# Band gap across crystals that contain magnesium: finding a suitable candidate

This search covers 9 crystals that contain magnesium. The goal is a band gap of 1.0 eV within 0.1 eV, and candidates are calculated one after another using PBE in VASP 6.6.1.

The mean nearest-neighbour distances of the candidates, known from earlier calculations, are as follows:

```
candidate          mean nearest-neighbour distance (Å)
MgZnTe2 (Cmmm)                                    2.71
Mg3Zn5Te8 (Pm)                                    2.70
Mg3ZnO4 (Cmmm)                                    2.12
SrMg3 (P6_3/mmc)                                  3.30
LaMgAlAu (F-43m)                                  3.11
MgZn4Te4Se (Imm2)                                 2.65
NaMgAs (P4/nmm)                                   2.80
BaMgF4 (Pmn2_1)                                   2.13
Mg14AlGa (P-6m2)                                  3.11
```

For crystals that contain magnesium, previous results indicate that the band gap mostly falls as the mean nearest-neighbour distance rises: a larger mean nearest-neighbour distance tends to mean a smaller band gap. The choice of candidate follows this trend.

Run 1: BaMgF4, giving 5.8 eV. That is above the target, so the next candidate should have a larger mean nearest-neighbour distance: LaMgAlAu, whose mean nearest-neighbour distance is 3.11 Å. It gives 0.0 eV. The last two results, joined by a straight line, indicate a mean nearest-neighbour distance of about 2.94 Å. The next candidate is therefore NaMgAs, whose mean nearest-neighbour distance of 2.80 Å is closest, and the calculation gives 1.0 eV. This crystal meets the target of 1.0 eV within the tolerance, so it is the one we were looking for, found after three runs.